## Finding the share of Mg replaced by Be that gives Mg2C (antifluorite) a chosen volume per atom

Calculations with PET-MAD-S 1.6 in UPET are used to find out at which share of Mg replaced by Be the volume per atom of Mg2C (antifluorite) equals 13.574 Å³, within 0.300 Å³. Only the following settings are available for runs: 0, 25, 50, 87.5 and 100 %.

We begin at 100 % and obtain 6.748 Å³. An initial calculation at the limit of the range gave a value below the target. Only settings in one direction are therefore left, and 50 % follows with 9.927 Å³. The change was in the right direction but too small. Going further, to 25 %, we find 11.818 Å³. The linear estimate from the last two runs is about 2 %. The nearest setting we can use is 0 %, and it yields 13.412 Å³. We have reached the target of 13.574 Å³ within the tolerance, which ends the search.